# Transverse strain of ZrHf3O8 (Pmm2) as a function of strain along [001] under uniaxial stress, and where it meets the target

Using PET-MAD-S 1.6 in UPET 0.3.1, I looked for the strain along [001] under uniaxial stress that brings the transverse strain of ZrHf3O8 (Pmm2) to 0.05 %, to within 0.01 %. I should say that runs are possible at -1, -0.5, +0.5 and +1 % and at nothing in between.

Starting at +0.5 %, the result was -0.05 %. Up to now the value is too low. It is known that a crystal that is stretched in one direction usually shrinks across it. Following that, the search moves on to -0.5 %, where the result is 0.05 %. This result is close enough to 0.05 %, so no further runs are needed. The search took two runs in total.